# Finding the strain along [100] under uniaxial stress at which AlGa3InN5 (Cm) reaches a target volume per atom

We want the strain along [100] under uniaxial stress at which AlGa3InN5 (Cm) has a volume per atom of 12.104 Å³. A tolerance of 0.010 Å³ is allowed. The runs use SevenNet-l3i5+D3(BJ) in SevenNet 0.13.0. Only 0, +1, +2 and +3 % can be used as settings.

The first run is at 0 %. It gives 12.031 Å³. We try +2 % next, because the value is too low and stretching a crystal usually gives it more volume. The run gives 12.165 Å³. The last two runs define a straight line. It meets the target at roughly +1.1 %. At +1 %, the nearest setting, we get 12.098 Å³. The tolerance is met, and no further run is needed.

All runs so far are collected in the table below, in order.

```
strain (%)  volume per atom (Å³)
0                         12.031
2                         12.165
1                         12.098
```